Calculations with PET-MAD-S 1.6 in UPET are carried out at several values of the biaxial strain in the (111) plane until the density of AlN (rock salt) lies within 0.010 g/cm³ of 4.136 g/cm³. The settings open to calculation are restricted to -1.6, -0.8, 0, +0.8 and +1.6 %.

A first run at −1.6 % gives 4.259 g/cm³. The value so far is too high. Since stretching a crystal usually lowers its density, the next setting is −0.8 %, which gives 4.196 g/cm³.

Drawing a straight line through the two latest results gives roughly −0.04 %. The run is made at 0 %, the nearest available, and returns 4.132 g/cm³. This falls within the tolerance of the target, so the search ends.